### Selection among crystals of space group Cm by effective hole mass

The task is to find, among 15 crystals of space group Cm, one with an effective hole mass of 0.77 mₑ ± 0.09 mₑ. The candidates are calculated one after another with PBEsol in CP2K. Before these calculations, the structures had been relaxed with a different method, r2SCAN. Earlier calculations have already determined the band gap of each candidate. These values are listed here.

| candidate | band gap (eV) |
|---|---|
| ZrHfGe2O8 | 3.5 |
| AlIn3B2N6 | 0.7 |
| Si7GeC8 | 2.1 |
| Zn4TeSe2S | 0.7 |
| CdHgPbTe2Se | 0.5 |
| ZnCd6Te6Se | 0.5 |
| CdCu2SiSeS3 | 0.7 |
| ZrHfSi2O8 | 4.4 |
| Si7SnC8 | 1.6 |
| AlGa2In2P5 | 1.2 |
| Zr3Hf3SN6O2 | 1.3 |
| CdHg3Pb2Te4Se2 | 0.5 |
| Cd3HgPb2Te4Se2 | 0.7 |
| MgCd6Te6Se | 0.6 |
| Hg2PbTe2Se | 0.3 |

Earlier results for crystals of space group Cm show that those with a larger band gap mostly have a larger effective hole mass. This guides the choice of candidates.

The search begins with AlGa2In2P5, and the result is 0.20 mₑ.

The result is below the target. The next candidate should have a larger band gap, and Si7GeC8 (band gap 2.1 eV) gives 0.74 mₑ.

The search ends here after two runs: this crystal meets the target.